Here is our question. At which share of Sr replaced by Ca does the mean nearest-neighbour distance of Sr2InPd2 (C2/c) reach 2.9251 Å, within 0.0050 Å? We answer it with SevenNet-0 calculations in SevenNet. Keep in mind that only a few settings are available. They are 0, 25, 50, 75 and 100 %.

First we try 75 %. We obtain 2.8784 Å. We are too low. A single run cannot show the right direction. The second run, at 50 %, gives 2.9074 Å.

A linear estimate from the last two runs points to about 35 %. We cannot use that exact value. The closest setting is 25 %, and it gives 2.9243 Å. We have hit the target within the tolerance. The search is over.